## Finding a match for a given band gap in crystals of four elements

Search among 11 crystals of four elements for a band gap of 3.2 eV, tolerance 0.1 eV. Method: LAK in VASP 6.6.1, one candidate per run. Formation energy for each candidate, known from earlier calculations:

| candidate | structure | formation energy (eV/atom) |
|---|---|---|
| NaGeNO | R3m | −0.287 |
| ZrHfSn2O6 | P4/mmm | −2.628 |
| ScAl2GaO6 | P-3m1 | −3.157 |
| ZrTiPb2O6 | Imm2 | −2.759 |
| SrTaSbO6 | F-43m | −2.711 |
| Ba2TaGaO6 | Fm-3m | −3.080 |
| RbSn4P3O12 | F-43c | −2.191 |
| CsRbPtI6 | F-43m | −1.146 |
| Cs4CaPb3Br12 | Im-3m | −1.841 |
| Ca2ZrPbO6 | Fm-3m | −2.583 |
| WMoSi2Ge2 | Cmmm | −0.068 |

Guide for the choice: among crystals of four elements, a higher formation energy has mostly come with a smaller band gap in earlier results. We start with WMoSi2Ge2. Result: 0.0 eV. Below target. Next candidate: RbSn4P3O12, whose formation energy is lower at −2.191 eV/atom. Result: 4.0 eV. The last two results, on a straight line, point to a formation energy of about −1.766 eV/atom. Cs4CaPb3Br12 (−1.841 eV/atom) is nearest and gives 3.1 eV. This is the crystal in question, and the search is done.